Calculations with optB88-vdW in SIESTA search 15 crystals that contain zinc for a Debye temperature of 354 K, within 20 K. One candidate is calculated at a time.

For all candidates, the mean atomic mass is known in advance. The values are as follows.

```
candidate,mean atomic mass (u)
Mg3ZnO4 (Pm-3m),25.29
Mg3ZnO4 (R-3m),25.29
ZnSe (R3m),72.18
TiZnNi2 (Pmmm),57.66
Zn3CdO4 (Pm-3m),46.57
ZnAgPt2 (Pmmm),140.85
ZnCd3O4 (Pm-3m),58.33
ZnSiN2 (R-3m),30.37
TiZn3 (Cu3Au type),61.00
ZnCdO2 (P4/mmm),52.45
Zn4Se3S (Pm-3m),66.31
Na2Zn (I4/mcm),37.12
Mg3ZnO4 (Cmmm),25.29
ZnGeN2 (R-3m),41.51
ZnO (rock salt),40.69
```

For crystals that contain zinc, earlier results link a higher mean atomic mass with a lower Debye temperature in most cases. The choice of the next candidate followed this rule.

The search begins with ZnCdO2, which gives 419 K.

The result is above the target. So the next candidate has a higher mean atomic mass: TiZn3, at 61.00 u. It gives 365 K.

The crystal meets the condition. The search took two runs.